The question considered is which of 8 crystals of space group P-43m reaches a maximum atomic spin moment of 4.576 μB, with a tolerance of 0.200 μB. The maximum atomic spin moment is computed candidate by candidate, with r2SCAN in the unnamed code. The table below lists, for each candidate, the mean nearest-neighbour distance obtained in earlier calculations.

| candidate | mean nearest-neighbour distance (Å) |
|---|---|
| La3GdPt4Bi4 | 2.9599 |
| MnCd3Te4 | 2.7807 |
| Mn3CdTe4 | 2.7670 |
| FeCu3Se4 | 2.3843 |
| Fe7RhRe4Si4 | 2.4693 |
| FeCu3S4 | 2.2463 |
| Li3CrS4 | 2.2428 |
| LaGd3Pt4Bi4 | 2.9240 |

The search draws on a tendency seen in earlier results for crystals of space group P-43m, where those with a larger mean nearest-neighbour distance mostly also have a larger maximum atomic spin moment.

The first candidate is FeCu3S4, with a maximum atomic spin moment of 2.940 μB. This result is too low. A crystal with a larger mean nearest-neighbour distance is therefore next. This is Fe7RhRe4Si4, with a mean nearest-neighbour distance of 2.4693 Å. It gives 1.697 μB. Against the guiding tendency, the value for Fe7RhRe4Si4 is further from the target. The search continues, taking this into account, since the mean nearest-neighbour distance is not decisive on its own. Since the result is below target, MnCd3Te4 is chosen for its larger mean nearest-neighbour distance of 2.7807 Å. It gives 4.531 μB. This value lies within the tolerance, which identifies the crystal sought. The search stops after three runs.